## Selecting from crystals that contain arsenic on the basis of effective hole mass

Using VASP at the SCAN level, we calculate the effective hole mass of 8 crystals that contain arsenic one at a time until a value of 0.15 mₑ, within 0.01 mₑ, is found. The crystal structures had previously been relaxed with PBE.

The candidates are listed below together with their minimum direct gap, as obtained in earlier calculations.

```
candidate    structure  minimum direct gap (eV)
Al2SbAs            R3m                     0.68
Al2AsP             R3m                     2.59
AlBSbAs           P3m1                     1.03
AgAsS2            R-3m                     1.29
Au2BiAsO8           C2                     1.39
Ca2Mg4Bi3As         Cm                     0.67
In4AsP3             Cm                     0.44
Al4AsP3             Cm                     2.05
```

In the case of crystals that contain arsenic, earlier work shows that a larger minimum direct gap is largely associated with a larger effective hole mass, and the search is steered accordingly.

The first candidate, Al4AsP3, gives an effective hole mass of 0.33 mₑ. As this exceeds the target, a crystal with a smaller minimum direct gap is chosen next: AgAsS2, with 1.29 eV, which gives 0.27 mₑ. With the value too high, a smaller minimum direct gap is sought, and Al2SbAs (0.68 eV) is selected. It returns 0.21 mₑ. The result is above the target, so Ca2Mg4Bi3As, with a smaller minimum direct gap of 0.67 eV, is calculated next and gives 0.13 mₑ. On the basis of the results obtained and the rule guiding the search, the sought crystal is expected to have a minimum direct gap between 0.67 eV and 0.68 eV. None of the remaining untested candidates falls within this interval, and the search therefore ends without a match after four runs. The closest result was obtained for Ca2Mg4Bi3As, at 0.13 mₑ.